For AlIr (CsCl type), the strain along [111] under uniaxial stress is varied until the mean nearest-neighbour distance equals 2.553 Å within 0.004 Å. Each run is a MACE-MPA-0 calculation in MACE 0.3.16. The set of permitted settings is -3, -2, -1 and 0 %. Runs outside this set are not possible.

A first calculation at 0 % returns 2.607 Å.

Stretching a crystal usually moves its atoms apart. With the value too high, this points to −2 % as the next setting. Result: 2.554 Å.

This satisfies the tolerance, so no further runs are needed. Total: two runs.